Calculations with PBEsol in Quantum ESPRESSO 7.5 are used to find the share of As replaced by P for which AlAs (zinc blende) attains a maximum zone-centre vibration frequency of 396 cm⁻¹, to within 3 cm⁻¹. The settings considered here are restricted to 0, 25, 50, 75 and 100 %.

An initial run is made at 0 % and results in 383 cm⁻¹. The first calculation used the setting at one end of the range and gave a value below the target. The search was accordingly restricted to the remaining side, where 50 % yielded 414 cm⁻¹. A linear estimate from the last two runs places the target near 21 %. The closest setting available is 25 %, and it yields 396 cm⁻¹. With this value, the target of 396 cm⁻¹ is met within the tolerance, so the search was ended after three runs.